The task is to find, among 11 crystals that contain zinc, one with a shear modulus of 33 GPa within 1 GPa. Candidates are calculated one by one with PET-OMAD-S in UPET. From earlier calculations, the candidates have the following values of volume per atom:

| candidate | volume per atom (Å³) |
|---|---|
| ZnIn4As4S (R3m) | 26.65 |
| Zn4TeSeS2 (Pm) | 22.10 |
| ZnCd3Te3Se (R3m) | 31.03 |
| ZnSiBiAs (R3m) | 25.59 |
| Na4MgZn3As4 (I-42m) | 20.63 |
| ZnTe (wurtzite) | 28.02 |
| Zn6P3I2Br (P31m) | 24.55 |
| MgZnHg2Te2Se2 (Pmm2) | 29.37 |
| Mg5ZnTe6 (P31m) | 32.43 |
| MgZn2Te3 (I-4m2) | 29.70 |
| Li4ZnCd3As4 (P-43m) | 19.36 |

Earlier results for crystals that contain zinc show that those with a larger volume per atom mostly have a lower shear modulus. This guides the choice among the candidates.

1. For the first candidate, MgZn2Te3, the shear modulus comes out as 18 GPa.
2. Too low, so the search moves to a smaller volume per atom. The choice is Li4ZnCd3As4, with 19.36 Å³, which gives 33 GPa.

This is the crystal that was looked for, and the search stops here.